This search identifies, among 13 crystals that contain germanium, a crystal whose formation energy equals -0.62 eV/atom within 0.10 eV/atom, calculating one candidate at a time (PBEsol, the unnamed code). Previously calculated volumes per atom of the candidates are given below.

```
candidate   structure  volume per atom (Å³)
ZrTiGe2O8        Immm                 10.53
Si4Ge2SnC3       P3m1                 14.45
Ge3As4         P6_3/m                 26.30
HfGeO4          P-3m1                 25.13
Cr2GeO4F2        Pnma                 10.86
MgZnGe2As4        I-4                 23.49
Pd2SiGe        Pmn2_1                 15.17
W2Si3Ge          Cmmm                 13.74
Si7Ge4Pb           Cm                 22.18
Si5Ge6Sn           Pm                 22.33
Hf2GeO6          Immm                 10.20
LaCuAuGe2       I-4m2                 19.00
TiTaGe2          R-3m                 17.14
```

For crystals that contain germanium, earlier results link a larger volume per atom mostly to a higher formation energy. This guides the selection.

We start with TiTaGe2, whose formation energy comes out as -0.27 eV/atom. Too high. A smaller volume per atom is needed, so Pd2SiGe (volume per atom 15.17 Å³) is calculated, giving -0.57 eV/atom. This is the crystal sought, found after two runs.